Calculations with WC in SIESTA, done one candidate at a time, were used to find which of 8 crystals of space group I-4m2 has an elastic constant C33 of 114.4 GPa, within 2.0 GPa. Earlier calculations give the following formation energies for the candidates:

```
candidate  formation energy (eV/atom)
Hg3TeS2                       −0.2336
In3SbP2                       −0.1114
Zn3TeS2                       −0.5901
HfGeO4                        −2.5433
SrGaCuP2                      −0.6019
CaGaCuP2                      −0.5283
MgZn2Se3                      −0.8176
Cd3TeS2                       −0.5114
```

For crystals of space group I-4m2, previous results show a trend: higher formation energy, mostly lower elastic constant C33. The choice of candidates follows it.

Starting with Hg3TeS2, the elastic constant C33 comes out as 64.0 GPa.

That is below target. Next is SrGaCuP2, with a lower formation energy of −0.6019 eV/atom. Result: 115.2 GPa.

That is close enough to 114.4 GPa to be within the tolerance, so this crystal is the one sought.